For SiGeO4 (Cmmm), the aim is a uniaxial stress of 5.8 GPa, within 1.0 GPa, and the strain along [100] under uniaxial stress needed for it is sought through calculations with SevenNet-l3i5 in SevenNet. Runs could be performed at -2.4, -1.2, +1.2 and +2.4 % and at no other settings.

The first run, at -1.2 %, gives -5.8 GPa. Here the value was too low, and more stretching needs more tensile stress. The next setting chosen on that basis was +2.4 %, giving 10.3 GPa.

On a straight line through the two latest results, the target falls at about +1.4 %, and the run at +1.2 %, the nearest available setting, gives 5.4 GPa. The result falls within the tolerance, which concluded the search.